### Adjustment of biaxial strain in its plane toward a set ionisation energy for CdBr2 (single layer)

The aim was to find the biaxial strain in its plane at which the ionisation energy of CdBr2 (single layer) reached 7.53 eV, within 0.01 eV. Calculations with PBE in CP2K were used. Runs were possible only at -0.75, 0, +0.75 and +1.5 %.

Run 1 was made at 0 % and gave 7.48 eV. The value was below the target. With a single run the direction was unknown, so a second run followed at −0.75 %, giving 7.44 eV. A straight line through the two latest runs gave about +0.94 % for the target, so the next run was at +0.75 %, the closest available. It gave 7.51 eV. From a straight line through the last two points, the target lay at about +1.18 %. A run at the nearest available setting, +1.5 %, returned 7.54 eV. The result fell inside the tolerance, so no further runs were made. The search took four runs.